The aim is to find the biaxial strain in the (100) plane at which the band gap of La2ScAlO6 (C2/m) equals 4.315 eV to within 0.030 eV. I use r2SCAN calculations carried out with VASP 6.6.1. Calculations were feasible at -1.5, 0, +1.5 and +3 % and at no other setting.

A first calculation at 0 % results in 4.489 eV.

Since the result is too high and one run does not indicate the direction, I add a run at +1.5 %, which gives 4.315 eV.

The run at +1.5 % gives 4.315 eV and thus meets the target. In total, I needed two runs.